The minimum direct gap of Y2HfO5 (Cmcm) should come to 4.45 eV, within 0.02 eV. The question is which biaxial strain in the (001) plane achieves this, and PBEsol calculations in SIESTA settle it. A separate method, r2SCAN, was used to relax the structures first. The calculations could be run only at -1.2, 0, +1.2 and +2.4 %.

The search begins at 0 %, which gives 4.40 eV.

The value is too low. One run cannot tell us the direction, so we try -1.2 % next. The result is 4.45 eV.

This meets the target closely enough, and the search ends.